### Finding the pressure at which Al2GaInSbAs3 (P2_1) reaches a target volume per atom

For Al2GaInSbAs3 (P2_1), which pressure brings the volume per atom to 25.485 Å³, within 0.100 Å³? We calculate it with PW91, using SIESTA 5.4.2. Any run has to use one of 0, 1.5, 3, 4.5 and 6 GPa. Settings in between are not available.

The first run, at 0 GPa, gives 26.733 Å³. So far the result is too high. The physics helps here: pressure lowers the volume per atom. Following that, we run 3 GPa and obtain 25.504 Å³. That is inside the tolerance. No further runs are needed.